In this example we search among 14 crystals of three elements. The goal is a formation energy of −0.9021 eV/atom, within 0.1000 eV/atom. We run PBEsol calculations in the unnamed code, one candidate after another.

Before we start, let us look at what is known. Earlier calculations provide the mean nearest-neighbour distance of each candidate. The table lists them.

| candidate | structure | mean nearest-neighbour distance (Å) |
|---|---|---|
| YGa2N3 | P2_1/m | 1.980 |
| Ta5Mo3N8 | Amm2 | 2.174 |
| MgZrN2 | P3m1 | 2.081 |
| Cr2CdTe4 | spinel | 2.721 |
| In5As3P2 | R3m | 2.581 |
| Cs2OsBr6 | Fm-3m | 2.760 |
| Ga7AsP6 | Cm | 2.359 |
| ZrHf3O8 | P-43m | 2.088 |
| MnInCu4 | P6_3mc | 2.537 |
| GaBP2 | Cm | 2.064 |
| Hf2GeO6 | P-3m1 | 2.099 |
| Co2Ni5Pt | I4/mmm | 2.503 |
| In3Ag5S4 | Cm | 2.443 |
| Mg2SiPb | P6_3/mmc | 2.947 |

Earlier work on crystals of three elements gives us a hint. If the mean nearest-neighbour distance is larger, the formation energy is mostly higher as well. We follow this hint when choosing.

The search starts at In5As3P2. There the formation energy is −0.1936 eV/atom.

The value lies above the target. The next candidate should have a smaller mean nearest-neighbour distance. Ga7AsP6 has 2.359 Å, and it gives −0.3929 eV/atom.

This result is too high. So we pick a crystal with a smaller mean nearest-neighbour distance. We choose Ta5Mo3N8, whose mean nearest-neighbour distance is 2.174 Å. It gives −0.9234 eV/atom.

So this crystal matches the target of −0.9021 eV/atom. We can stop the search now.